We searched for the biaxial strain in the (110) plane that brought the refractive index at 193 nm of CdGeP2 (I-42d) to 1.34, to within 0.01, using PBEsol calculations in GPAW. Only a fixed set of settings was available for the simulations: 0, +0.8, +1.6 and +2.4 %.

The initial run was made at 0 % and gave 1.37.
Since the first run, at one end of the settings, had landed too high, the remaining candidates all lay on one side of it. The calculation at +1.6 % followed and returned 1.28.
The last two runs, joined by a straight line, pointed to roughly +0.53 %. At +0.8 %, the closest setting on offer, the result was 1.33.
The value was within the tolerance of the target, which ended the search after three runs.